Among 8 crystals that contain oxygen, we look for one whose band gap is 1.311 eV, give or take 0.100 eV, using PBE+U in GPAW 26.7.0 to calculate one candidate after another. These calculations start from structures that had already been relaxed with r2SCAN. For each candidate, the table below gives its mean atomic mass, which is known beforehand.

| candidate | structure | mean atomic mass (u) |
|---|---|---|
| NbVO5 | P2/m | 31.98 |
| InAg7O4 | R-3m | 77.83 |
| MgH4Cl2O2 | C2/m | 14.58 |
| InCuO | C2/c | 64.79 |
| TaVO5 | P2/m | 44.56 |
| CoH4Cl2O2 | C2/m | 18.43 |
| CuH4Cl2O2 | C2/m | 18.94 |
| ScTi2CuO6 | I-42m | 30.02 |

Among crystals that contain oxygen, a higher mean atomic mass has mostly gone with a smaller band gap in earlier results, and the search uses this to pick candidates.

Calculated first, MgH4Cl2O2 yields a band gap of 5.502 eV. The result lies above the target. We move to a crystal with a higher mean atomic mass, InCuO (64.79 u), and get 0.000 eV. The result is too low. Aiming higher, we pick a candidate with a lower mean atomic mass, namely TaVO5 with 44.56 u, and obtain 1.329 eV. TaVO5 gives 1.329 eV, close enough to 1.311 eV, and the search is complete after three runs.